Using VASP and PBEsol, we search for the strain along [100] under uniaxial stress at which Si4GeSnN8 (P1) reaches a transverse strain of 0.241 % within 0.050 %. Calculations are available only at the following settings: -2.4, -1.2, +1.2 and +2.4 %.

At +2.4 %, the first result is -0.498 %. So far the result is too low. We know that a crystal that is stretched in one direction usually shrinks across it. Following that, the next run uses -1.2 % and yields 0.252 %. That value lies close enough to the target of 0.241 %, and the search stops after two runs. Between the runs, an interpolation puts exactly 0.241 % at roughly -1.15 %.